It is asked which of 13 point defects in crystals that contain nitrogen has a defect formation energy of -2.49 eV, within 0.30 eV. The defect formation energy is calculated with SevenNet-l3i5 in SevenNet for one candidate at a time.

Earlier calculations provide the outward shift of the neighbours for every candidate. These values are collected in the following table.

| candidate | crystal structure | defect | mean outward shift of neighbours (Å) |
|---|---|---|---|
| SiGeSnN4 | P2_1/m | Ge-on-Sn antisite, cell of 28 atoms | -0.143 |
| ZrSi4GeN8 | I-4 | Ge-on-Si antisite, cell of 28 atoms | 0.096 |
| BN | wurtzite | N-on-B antisite, cell of 36 atoms | -0.011 |
| YSc2N3 | P2/m | N vacancy (site 3 of 4), cell of 23 atoms | 0.099 |
| InAlN2 | R-3m | In-on-Al antisite, cell of 28 atoms | 0.138 |
| Al4PN3 | Pm | N-on-P antisite, +1.5% biaxial strain in the (001) plane, cell of 32 atoms | -0.277 |
| Mg2SiSnN4 | I-4 | Si-on-Sn antisite, cell of 32 atoms | -0.270 |
| Sc2AlInN4 | Cm | Sc vacancy (site 2 of 2), cell of 31 atoms | 0.146 |
| Si3N4 | I-43d | N vacancy, cell of 55 atoms | -0.073 |
| YSc4InN6 | Cmmm | N vacancy (site 1 of 4), cell of 23 atoms | 0.014 |
| ScGaN2 | Imma | Ga vacancy (site 1 of 2), cell of 31 atoms | 0.103 |
| Zr4CN3 | Pm-3m | C-on-N antisite, cell of 32 atoms | -0.015 |
| TaNbVN3 | P3m1 | N vacancy (next to 3 Nb and 3 V), cell of 23 atoms | 0.084 |

Earlier results for point defects in crystals that contain nitrogen show that those with a larger outward shift of the neighbours mostly have a higher defect formation energy. This is used to guide the choice of candidates.

The calculation is first performed for the Ga vacancy in ScGaN2, yielding a defect formation energy of 3.92 eV. A crystal with a smaller outward shift of the neighbours is needed because the last value is too high. The choice falls on the Si-on-Sn antisite in Mg2SiSnN4 (outward shift of the neighbours -0.270 Å), which gives -2.62 eV. The target of -2.49 eV is met within the tolerance, and the search among the crystals ends here.